The aim of this search is a formation energy of -2.38 eV/atom within 0.08 eV/atom among 12 crystals that contain barium. The formation energy of each candidate was calculated individually with SevenNet-l3i5 in SevenNet 0.13.0. The volume per atom of each candidate is known from earlier calculations and is listed below.

```json
[
  {"candidate": "BaTiAl2O6 (P4/mmm)", "volume per atom (Å³)": 10.466},
  {"candidate": "Ba3CaNb2O9 (P-3m1)", "volume per atom (Å³)": 15.359},
  {"candidate": "Ba2CuO3 (Immm)", "volume per atom (Å³)": 17.586},
  {"candidate": "BaSrCuP2 (Cmc2_1)", "volume per atom (Å³)": 27.288},
  {"candidate": "BaHfAl2O6 (P4/mmm)", "volume per atom (Å³)": 10.626},
  {"candidate": "BaTiSb2 (I4/mmm)", "volume per atom (Å³)": 31.303},
  {"candidate": "BaCSNCl (P2_1/m)", "volume per atom (Å³)": 24.547},
  {"candidate": "BaSrTi2O6 (R3m)", "volume per atom (Å³)": 12.954},
  {"candidate": "BaPt2S3 (P4_12_12)", "volume per atom (Å³)": 24.554},
  {"candidate": "BaNb2PbO6 (P4/mmm)", "volume per atom (Å³)": 14.145},
  {"candidate": "BaLiScTeO6 (F-43m)", "volume per atom (Å³)": 12.597},
  {"candidate": "BaZrAl2O6 (I-42m)", "volume per atom (Å³)": 11.040}
]
```

For crystals that contain barium, earlier calculations show that the formation energy mostly rises with the volume per atom: a larger volume per atom usually comes with a higher formation energy. This guided my choice.

Starting with BaSrCuP2, I obtain -0.80 eV/atom. The value is above the target. Moving to a smaller volume per atom, I calculated BaNb2PbO6, whose volume per atom is 14.145 Å³, and found -2.34 eV/atom. The search therefore ends here, with this crystal as the one sought.